### A search through crystals of two elements for a wanted value of minimum direct gap

Among 8 crystals of two elements, one with a minimum direct gap of 3.1 eV, within 0.1 eV, is to be found. Candidates are calculated one by one with PBE+D3(BJ) in SIESTA 5.4.2. The structures were not relaxed with the same method: that step was done earlier with LDA.

The table below lists the candidates with their mean atomic mass, which is already known.

```
candidate  structure  mean atomic mass (u)
AlAs        wurtzite                    51
P3N5            Imm2                    20
Ga2O3           C2/m                    37
AlP         wurtzite                    29
SiO2          C222_1                    20
SiC              R3m                    20
CdSb            Pbca                   117
GeO2          P3_221                    35
```

We can be guided by a trend seen before in crystals of two elements: those with a higher mean atomic mass mostly have a smaller minimum direct gap.

A calculation for AlP comes first and yields 2.5 eV. We are below the target, so we move to P3N5, with a lower mean atomic mass of 20 u. Its result is 3.1 eV. That matches the target of 3.1 eV, and the search is complete.